Finding the pressure at which ScNbO4 (P-4m2) reaches a set minimum direct gap

Aim: find the pressure at which the minimum direct gap of ScNbO4 (P-4m2) reaches 2.124 eV, within 0.006 eV. Calculations with PBE in CP2K answer this. The choice of setting is limited to 0, 3, 6 and 12 GPa.

The search starts at 0 GPa. The result is 2.094 eV. The value from the first run is too low. That run used an extreme setting, so only one direction is left. We take 6 GPa next. The result is 2.157 eV.

A linear estimate from the last two runs gives about 2.9 GPa. The run is made at 3 GPa, the nearest setting. Result: 2.126 eV. This is close enough. The search stops.